For Os4Si3Ge (R3), the aim is a volume per atom of 13.84 Å³, within 0.07 Å³, and the biaxial strain in the (11-20) plane needed for it is sought through calculations with MACE-MPA-0 in MACE. Runs could be performed at -3, -1.5, 0, +1.5 and +3 % and at no other settings.

The search begins at 0 %, which gives 13.98 Å³.

Here the value was too high, and stretching a crystal usually gives it more volume. The next setting chosen on that basis was -1.5 %, giving 13.64 Å³. Between -1.5 % and 0 %, which are neighbours among the available settings, the target of 13.84 Å³ is crossed, yet both results miss the tolerance. Of these, 0 % comes closest at 13.98 Å³. Linear interpolation places the target near -0.6 %.